Which of these 12 crystals that contain magnesium has a volume per atom of 25.4 Å³, within 0.5 Å³? We find out by running PBEsol+D3(BJ)+ATM in GPAW 26.7.0 on one candidate at a time. For each candidate, the mean atomic mass is already known. Here it is:

| candidate | mean atomic mass (u) |
|---|---|
| MgCdS2 (P4/mmm) | 50.21 |
| MgAl2Ge2 (P-3m1) | 44.71 |
| MgS (zinc blende) | 28.18 |
| Mg5Ge (F-43m) | 32.36 |
| MgSi (P4/mmm) | 26.20 |
| MgS3 (Pmm2) | 30.12 |
| MgB2 (P6/mmm) | 15.31 |
| MgS (wurtzite) | 28.18 |
| MgSe (rock salt) | 51.64 |
| MgO2 (R-3m) | 18.77 |
| MgS (rock salt) | 28.18 |
| MgBr2 (CdI2 type) | 61.37 |

If we look at earlier results for crystals that contain magnesium, a higher mean atomic mass mostly comes with a larger volume per atom. We choose the next candidate with that in mind. First up is MgS (wurtzite). It comes out at 22.0 Å³. That lands too low. We choose Mg5Ge, which has a higher mean atomic mass of 32.36 u, and get 22.5 Å³. We take a linear estimate through the last two results: a mean atomic mass of about 56.60 u. The best match left is MgBr2, at 61.37 u, which gives 25.1 Å³. That matches what we want, so this crystal is our answer.